Question: which of 10 crystals with the half-Heusler structure reaches a band gap of 0.34 eV, within 0.05 eV? I compute candidates one by one using LAK in VASP 6.6.1. All calculations start from structures relaxed with r2SCAN.

For guidance, here is the mean atomic mass of each candidate, known beforehand.

| candidate | mean atomic mass (u) |
|---|---|
| AlCoAg | 64.6 |
| ZrCoSb | 90.6 |
| AlCoNi | 48.2 |
| NaAgO | 49.0 |
| ScAuSn | 120.2 |
| AlCoRu | 62.3 |
| ScNiSb | 75.1 |
| TaFeSb | 119.5 |
| LiInGe | 64.8 |
| TiCoSb | 76.2 |

For crystals with the half-Heusler structure, earlier results show mean atomic mass and band gap mostly rising together: a higher mean atomic mass usually means a larger band gap. I pick candidates accordingly.

1. The first candidate is AlCoNi, and its band gap comes out as 0.00 eV.
2. Too low. I pick AlCoAg, with a higher mean atomic mass of 64.6 u, and get 0.00 eV.
3. Below the target, so the next candidate should have a higher mean atomic mass. ScNiSb, at 75.1 u, gives 0.46 eV.
4. That is too high, so I turn to a crystal with a lower mean atomic mass: LiInGe, at 64.8 u. It gives 0.32 eV.

This is the crystal I was looking for, so the search ends here.